Among 12 crystals that contain phosphorus, we seek one whose Fermi velocity is 3.6 ×10⁵ m/s within 0.1 ×10⁵ m/s, calculating candidates one by one with PBE+D3 in CP2K 2026.2. The volume per atom of every candidate is already known from previous calculations. The values are as follows.

| candidate | volume per atom (Å³) |
|---|---|
| AlInBiP (P3m1) | 28.831 |
| GaAlP2 (P4/mmm) | 16.459 |
| AlBSbP (Pmm2) | 19.056 |
| CdSnAsP (R3m) | 27.663 |
| BP (NiAs type) | 10.092 |
| MgCuPCl (P4/mmm) | 17.615 |
| Ca2P (R-3m) | 33.850 |
| Lu2BiP (R-3m) | 24.619 |
| MgCuPBr (P4/mmm) | 18.783 |
| MgCuPI (P4/mmm) | 21.032 |
| Ag2PSe (R-3m) | 18.788 |
| CuPS2 (Amm2) | 15.714 |

Among crystals that contain phosphorus, a larger volume per atom has generally gone together with a lower Fermi velocity in earlier results. The search makes use of this.

We begin with MgCuPI, which gives 4.6 ×10⁵ m/s.

As the result exceeds the target, the next candidate should have a larger volume per atom. Lu2BiP, with 24.619 Å³, yields 5.8 ×10⁵ m/s.

That Lu2BiP moves the result away from the target indicates that the volume per atom is only a partial guide. The search is continued. Being too high, the result points towards a larger volume per atom. The choice falls on Ca2P (33.850 Å³), which gives 2.9 ×10⁵ m/s.

The two most recent results, taken as lying on a straight line, indicate a volume per atom of approximately 31.622 Å³. AlInBiP, with 28.831 Å³, is closest to this and yields 3.6 ×10⁵ m/s.

The target of 3.6 ×10⁵ m/s is matched to within the tolerance, and the search among the crystals stops here.